We search 9 films that contain calcium for one with a surface energy of 0.59 J/m² to within 0.03 J/m², running PBEsol calculations in VASP one candidate at a time.

Earlier work has given us the mean nearest-neighbour distance for all candidates, shown in the following table.

| candidate | crystal structure | film | mean nearest-neighbour distance (Å) |
|---|---|---|---|
| CaSn(010) | Cmcm | 22.9 Å | 3.075 |
| CaNi2P2(100) | I4/mmm | 7.7 Å | 2.329 |
| Ca2PbO4(010) | Pbam | 9.7 Å | 2.202 |
| CaNiAgP2(100) | I-4m2 | 8.1 Å | 2.380 |
| CaLi4MgSi2(11-20) | R3m | 4.5 Å | 2.655 |
| Ca4Bi2O(100) | I4/mmm | 4.7 Å | 2.638 |
| CaAgAs(11-20) | P6_3/mmc | 6.6 Å | 2.692 |
| CaGeN2(110) | I-42d | 5.7 Å | 1.954 |
| Ca2AgGe(010) | Amm2 | 7.7 Å | 2.812 |

For films that contain calcium, earlier results suggest a simple guide: a larger mean nearest-neighbour distance usually comes with a lower surface energy.

For CaGeN2(110), the first candidate, we obtain 1.41 J/m². We need to come down, so we try a larger mean nearest-neighbour distance: Ca2AgGe(010) at 2.812 Å, which gives 0.80 J/m². That is too high, so the next candidate should have a larger mean nearest-neighbour distance: CaSn(010), with 3.075 Å. It gives 0.45 J/m². After three runs, the search ends without a match. Judging by the results so far and the rule that guided the search, the crystal we want should have a mean nearest-neighbour distance between 2.812 Å and 3.075 Å, but none of the untried candidates falls in that range. The closest result came from CaSn(010), at 0.45 J/m².